## Target density of TiMoTe2S2 (P-6m2): determination of the biaxial strain in the (0001) plane

Target: a density of 6.306 g/cm³ for TiMoTe2S2 (P-6m2), within 0.010 g/cm³, set by biaxial strain in the (0001) plane. Runs use PBE+D3(BJ) in VASP. Calculations are available only at -1.5, -0.75, 0, +0.75 and +1.5 %.

Starting at 0 % gives 6.184 g/cm³. The value so far is too low. Since stretching a crystal usually lowers its density, the next setting is -1.5 %, which gives 6.304 g/cm³. This meets the target within the tolerance, and no further runs are needed.